This page tracks a search for the biaxial strain in the (010) plane that brings the density of Mo3SnS8 (Imm2) to 4.835 g/cm³ within 0.008 g/cm³, with each run done in the unnamed plane-wave code at the PBE+D3(BJ) level. The calculations can only be carried out at 0, +0.75, +1.5 and +2.25 %, so the answer has to come from among these settings.

At 0 %, the first calculation yields 4.940 g/cm³. Our current value is too high. Physics points the way here: stretching a crystal usually lowers its density. Following that, we moved to +1.5 % and obtained 4.830 g/cm³. The result is within the tolerance, which completes the search after two runs. If we interpolate between the runs, the value would be exactly 4.835 g/cm³ at roughly +1.432 %.